### Finding the strain along [0001] under uniaxial stress that gives VMoN2 (P-3m1) a desired volume per atom

For VMoN2 (P-3m1), the strain along [0001] under uniaxial stress is sought at which its volume per atom comes to 9.273 Å³, within 0.007 Å³, by means of PBEsol calculations performed with VASP. Calculations are available only at 0, +1, +2 and +3 %, so the answer can be given only in terms of these settings.

The first run, at 0 %, gives 9.123 Å³. The value obtained so far is too low, and since stretching a crystal usually gives it more volume, the next run was placed at +1 %, which gave 9.171 Å³. A straight line through the last two runs reaches the target at about +3.1 %. The nearest available setting is +3 %, which gives 9.272 Å³. This lies within the tolerance of the target, and the search therefore ends here.